Search over biaxial strain in the (001) plane for a set in-plane stress of ScIn3Cu4O8 (C2/m)

The question is which biaxial strain in the (001) plane brings the in-plane stress of ScIn3Cu4O8 (C2/m) to −3.2 GPa, within 0.3 GPa. Calculations with MACE-MPA-0 in MACE answer it. The available settings are -1.6, -0.8, +0.8 and +1.6 %. No others can be run.

First setting: −0.8 %. Result: −1.6 GPa. The value so far is too high. It is known that more stretching needs more tensile stress. This points to −1.6 %. The run there gave −3.2 GPa. This matches the target within the tolerance. The search ends here.